Using VASP 6.6.1 with rev-vdW-DF2, runs at several settings were made to find the biaxial strain in the (0001) plane at which the minimum direct gap of Y2GeSb2Te7 (P3m1) is 0.523 eV, within 0.010 eV. Only the settings -3, -1.5, 0, +1.5 and +3 % were available for the runs.

A first run was made at 0 % and gave 0.591 eV. This value is higher than the target, and to find out which way to go a second run was made at -1.5 %, which gives 0.613 eV. A straight line through the last two runs reaches the target at about +4.6 %, so the next run was made at the nearest available setting, +3 %, which gives 0.423 eV. With the target between the results for 0 % and +3 %, the setting +1.5 %, which lies between these two, was tried next and gives 0.522 eV. That is within the tolerance, so this run concluded the search. Interpolation between the runs places exactly 0.523 eV at roughly +1.48 %.

Every run described in this section appears in the table below, ordered from first to last.

| strain (%) | minimum direct gap (eV) |
|---|---|
| 0 | 0.591 |
| -1.5 | 0.613 |
| 3 | 0.423 |
| 1.5 | 0.522 |